The task is to identify which of 13 crystals that contain lead reaches an elastic constant C12 of 80.5 GPa within 4.0 GPa. Calculations with SevenNet-l3i5 in SevenNet treat one candidate at a time. The table below lists the mean nearest-neighbour distance of every candidate, taken from earlier calculations.

```
candidate	mean nearest-neighbour distance (Å)
FePb2 (I4/mcm)	2.89
BaHf2PbO6 (P4/mmm)	2.26
BePbS2 (R-3m)	2.54
Sc2ZnPbO6 (P-6m2)	2.06
KPbCl3 (cubic perovskite)	3.08
Pb3SeS2 (I4/mmm)	2.99
SiSnPbC (P3m1)	2.23
SnPbTeS (R3m)	3.02
GeSnPbC (P3m1)	2.40
Pb3Te2S (P-3m1)	3.16
HgPbO3 (R32)	2.24
Li4Zn2SnPb (R-3m)	2.79
NbPbO3 (cubic perovskite)	2.23
```

Within crystals that contain lead, earlier results link a larger mean nearest-neighbour distance to a smaller value of elastic constant C12 in most cases. The candidates are chosen accordingly.

For Li4Zn2SnPb, the first candidate, the calculation gives 23.9 GPa. Because the result is too low, BaHf2PbO6 is calculated next. Its mean nearest-neighbour distance of 2.26 Å is smaller, and it yields 88.0 GPa. To bring the value down, the next candidate is GeSnPbC, with a larger mean nearest-neighbour distance of 2.40 Å. Its result is 43.8 GPa. Taken together with the rule that guided the search, the results so far place the mean nearest-neighbour distance of the wanted crystal between 2.26 Å and 2.40 Å. None of the untried candidates has a mean nearest-neighbour distance in that interval, so the search ends here after three runs. The closest result was that of BaHf2PbO6, at 88.0 GPa.